### Finding the share of Ge replaced by Si that gives Zr3Ge3N8 (C2) a target density

Calculations with PET-OMat-S+D3(BJ) in UPET 0.3.1 are used to find out at which share of Ge replaced by Si the density of Zr3Ge3N8 (C2) equals 5.47 g/cm³, to within 0.06 g/cm³. No run can be made at settings other than 0, 33.3, 66.7 and 100 %.

At 0 %, the first calculation gives 5.64 g/cm³.

The first run used the setting at one end of the available range, and its result was too high. Only settings on one side of it remain, so the next run uses 66.7 %, which gives 5.03 g/cm³.

A straight line through the last two runs reaches the target at about 19 %. The nearest available setting is 33.3 %, which gives 5.33 g/cm³.

The target of 5.47 g/cm³ lies between the results for 0 % and 33.3 %, which are neighbouring settings, but neither result is within the tolerance. The closest is 33.3 %, with 5.33 g/cm³. A straight line between the two results reaches the target at about 18 %.

Here is the complete set of runs from this workflow, arranged by the order of execution.

```
share replaced (%)  density (g/cm³)
0                              5.64
66.7                           5.03
33.3                           5.33
```